### Finding the biaxial strain in the (001) plane that sets the mean nearest-neighbour distance of SrLuCuS3 (Cmcm)

Target: a mean nearest-neighbour distance of 2.46 Å for SrLuCuS3 (Cmcm), within 0.01 Å. Setting: biaxial strain in the (001) plane. Method: PET-OMAD-S in UPET. Calculations are available only at -1.5, 0, +1.5 and +3 %.

A first run at 0 % yields 2.48 Å. So far the value is too high. The next setting is -1.5 %, chosen because stretching a crystal usually moves its atoms apart. It gives 2.46 Å. This value is close enough to 2.46 Å. The search is complete after two runs.